We seek the biaxial strain in the (110) plane at which the density of BaMn2As2 (I4/mmm) equals 6.045 g/cm³ to within 0.020 g/cm³. The calculations use SevenNet-0 as implemented in SevenNet. Runs are limited to 0, +1, +2 and +3 %, and no intermediate settings are available.

We begin at 0 %, which gives 6.288 g/cm³.

Physically, stretching a crystal usually lowers its density. As the value so far is too high, the next run was made with +1 %, which yields 6.194 g/cm³.

A linear estimate from the last two results places the target near +2.6 %. We therefore run at +3 %, the closest available setting, and obtain 6.006 g/cm³.

The target lies between the results at +1 % and +3 %, so the next run is at +2 %, between them. It gives 6.099 g/cm³.

The target of 6.045 g/cm³ falls between the results obtained for +2 % and +3 %, two adjacent settings, and both miss it by more than the tolerance. The search therefore ends with +3 % as the closest setting, at 6.006 g/cm³. A straight line through the two results reaches the target near +2.6 %.